Which of 12 crystals that contain aluminium has a minimum optical phonon frequency of 47 cm⁻¹, within 4 cm⁻¹? To find out, the minimum optical phonon frequency is calculated with PET-OMAD-S in UPET 0.3.1, one candidate at a time. Each candidate's volume per atom has been calculated before, and those values are collected below.

```json
[
  {"candidate": "ScAl2GaN4 (R-3m)", "volume per atom (Å³)": 9.293},
  {"candidate": "AlGaInAs3 (Imm2)", "volume per atom (Å³)": 24.534},
  {"candidate": "LiAlAu2 (Heusler)", "volume per atom (Å³)": 14.939},
  {"candidate": "Ga3AlAs4 (R3m)", "volume per atom (Å³)": 22.771},
  {"candidate": "NbAl2Ru3 (P4/mmm)", "volume per atom (Å³)": 13.975},
  {"candidate": "Al10WMo (P312)", "volume per atom (Å³)": 15.123},
  {"candidate": "Al2InAsP2 (Cm)", "volume per atom (Å³)": 22.750},
  {"candidate": "Al3Ni (Pmmm)", "volume per atom (Å³)": 13.760},
  {"candidate": "NbAl (I4_1/amd)", "volume per atom (Å³)": 16.542},
  {"candidate": "AlBSbP (R3m)", "volume per atom (Å³)": 19.204},
  {"candidate": "ZnAlSbTe (R3m)", "volume per atom (Å³)": 28.565},
  {"candidate": "Sc6AlInN8 (P-42m)", "volume per atom (Å³)": 13.820}
]
```

The choice is guided by a trend seen in earlier results for crystals that contain aluminium: those with a larger volume per atom mostly have a lower minimum optical phonon frequency. The search starts with NbAl, which gives 144 cm⁻¹. Being too high, the result points towards a larger volume per atom, so AlGaInAs3 is tried next. Its volume per atom is 24.534 Å³, and it yields 54 cm⁻¹. The value lies above the target. A larger volume per atom is needed, and ZnAlSbTe, with 28.565 Å³, gives 47 cm⁻¹. This result is close enough to the target of 47 cm⁻¹, which makes this crystal the one sought.